We have 9 crystals of three elements and want one whose minimum direct gap is 0.615 eV, give or take 0.080 eV. The minimum direct gap is calculated with r2SCAN+D3(BJ) in VASP, one candidate at a time. Before these calculations, we relaxed all structures with PBE+D3(BJ). Below is the mean atomic mass for every candidate, known before the search starts.

```
candidate  structure  mean atomic mass (u)
GeSb2O5         Imm2                    50
GaInS2          P3m1                    62
AlBN2          P-3m1                    16
In2NCl           R3m                    70
GaCuO2      P6_3/mmc                    41
Ga3P3H2          R3m                    38
CdPTe3          C2/m                   105
Bi3SbSe6        R-3m                   122
LiBiCl4         C2/m                    60
```

Previous calculations on crystals of three elements show a pattern: where the mean atomic mass is higher, the minimum direct gap is mostly smaller. This steers our choice.

1. First up is In2NCl, with a minimum direct gap of 0.943 eV.
2. The result is above the target, so the next pick has a higher mean atomic mass. That is CdPTe3, with 105 u, and it gives 0.792 eV.
3. Too high. Going to a higher mean atomic mass, we tried Bi3SbSe6 (122 u) and got 0.239 eV.

We are stopping the search at this point. Based on what we have computed and on the rule we followed, the wanted mean atomic mass lies somewhere between 105 u and 122 u. None of the candidates still untried sits in that interval. For the record, CdPTe3's value of 0.792 eV was the closest we got.